At what pressure does Al2GaInO6 (R3) get a minimum direct gap of 5.301 eV, within 0.020 eV? Calculations with HSE06@PBE in GPAW answer that. The crystal structures had been relaxed with PBEsol before these calculations. Runs were only possible at 0, 2.5, 5 and 7.5 GPa, so the answer is limited to those points.

The first run, at 2.5 GPa, gives 5.185 eV. To see which way to go from a value that is too low, a second run at 5 GPa is needed. It gives 5.293 eV. With that, the target is met within tolerance and no further runs are needed.